This memo covers a search through 14 crystals that contain sodium for a longitudinal speed of sound of 5.136 km/s, with a tolerance of 0.100 km/s. I run PET-OMat-S calculations in UPET on one candidate at a time. I start from the mean atomic mass, which is available for all candidates:

```json
[
  {"candidate": "Na5Br2Cl3 (Immm)", "mean atomic mass (u)": 38.11},
  {"candidate": "NaFeBi2O6 (R3)", "mean atomic mass (u)": 59.28},
  {"candidate": "NaAgSe (Pnma)", "mean atomic mass (u)": 69.94},
  {"candidate": "NaHgSb (P4/nmm)", "mean atomic mass (u)": 115.11},
  {"candidate": "Na4Li8Hg3Pb (Pm-3m)", "mean atomic mass (u)": 59.78},
  {"candidate": "Na2Cu2WO6 (C2/m)", "mean atomic mass (u)": 41.17},
  {"candidate": "Na2Cu2MoO6 (C2/m)", "mean atomic mass (u)": 33.18},
  {"candidate": "Na9Pb4 (Cmcm)", "mean atomic mass (u)": 79.67},
  {"candidate": "NaLiTaNbS6 (R3)", "mean atomic mass (u)": 49.61},
  {"candidate": "NaMgVO4 (Cmcm)", "mean atomic mass (u)": 23.18},
  {"candidate": "NaBr (rock salt)", "mean atomic mass (u)": 51.45},
  {"candidate": "NaScInHg (P4/nmm)", "mean atomic mass (u)": 95.84},
  {"candidate": "NaScZn4As4 (P2/m)", "mean atomic mass (u)": 62.92},
  {"candidate": "NaLiAu2Ge2 (Imm2)", "mean atomic mass (u)": 94.86}
]
```

Earlier results for crystals that contain sodium show that those with a higher mean atomic mass mostly have a lower longitudinal speed of sound. This relation guides the choice among the candidates.

1. Starting with Na4Li8Hg3Pb, I obtain a longitudinal speed of sound of 2.575 km/s.
2. That is too low, so the next candidate should have a lower mean atomic mass. I chose NaMgVO4, whose mean atomic mass is 23.18 u. It gives 6.671 km/s.
3. A linear estimate from the last two results points to a mean atomic mass near 36.90 u. The closest remaining crystal is Na5Br2Cl3, at 38.11 u, which gives 3.920 km/s.
4. The straight line through the last two results meets the target near a mean atomic mass of 31.51 u, so I ran Na2Cu2MoO6, whose mean atomic mass of 33.18 u is the closest left. It gives 5.189 km/s.

Na2Cu2MoO6 reaches 5.189 km/s, close enough to 5.136 km/s, and ends the search.